Our question concerns AlNi2Cu3 (Pm): what biaxial strain in the (001) plane brings its volume per atom to 11.70 Å³, give or take 0.04 Å³? To find out, we run PET-OMat-S calculations in UPET. The set of possible settings is fixed: runs can be made at -2.4, -1.2, 0, +1.2 and +2.4 %, but not at any other value.

We begin with a run at +1.2 %, which gives 12.05 Å³. Our current result is too high, and we know that stretching a crystal usually gives it more volume. This tells us which side of the range to search, and the next run, with 0 %, gives 11.86 Å³.

The linear estimate based on the last two runs is about −1.0 %. Since −1.2 % is the nearest setting we have, we run there and find 11.68 Å³. This meets the target of 11.70 Å³ within the tolerance, and the search is complete.